For CaCuP (P6_3/mmc), the volume per atom is to reach 18.30 Å³, within 0.04 Å³. The biaxial strain in the (0001) plane needed for this is found with r2SCAN calculations in GPAW. The available runs are limited to -1.5, -0.75, 0, +0.75 and +1.5 %.

At 0 %, the first run gives 18.46 Å³. The result so far is too high. Since stretching a crystal usually gives it more volume, the next setting is -1.5 %. It gives 18.10 Å³. A straight line through the last two runs reaches the target at about -0.67 %. The nearest setting available is -0.75 %. It gives 18.28 Å³. With this, the target is reached. Three runs were needed in total.